My question here is simple: what pressure brings the lattice parameter c of GeSn2C (P-4m2) to 5.738 Å, give or take 0.006 Å? To find out, I ran PET-OMAD-S calculations in UPET. Only the following settings could be computed: 0, 1.5, 3 and 6 GPa.

At 0 GPa, the result is 5.768 Å. So far the value was too high. It is well established that pressure usually shortens the lattice parameters, so the next setting to try was 1.5 GPa, and it gave 5.740 Å. This falls within the tolerance, and I stopped there.